At which biaxial strain in the (110) plane does MgAg6Cl8 (Fm-3m) reach a volume per atom of 21.297 Å³, within 0.020 Å³? This is determined by calculations with PET-OMAD-S in UPET. Calculations are available only at -1.6, -0.8, 0, +0.8 and +1.6 %.

At 0 %, the first calculation yields 21.345 Å³.
-1.6 % is chosen next. The value so far is too high, and stretching a crystal usually gives it more volume. The run with -1.6 % gives 21.157 Å³.
The target lies between the results at -1.6 % and 0 %. The next run, at -0.8 %, gives 21.240 Å³.
No setting reaches the target. -0.8 % and 0 % are neighbouring settings whose results bracket 21.297 Å³, but neither lies within the tolerance. The closest is 0 %, with 21.345 Å³. Linear interpolation between the two results reaches 21.297 Å³ at about -0.37 %.

The following table lists every run described above, in order of execution.

```
strain (%)  volume per atom (Å³)
0                         21.345
-1.6                      21.157
-0.8                      21.240
```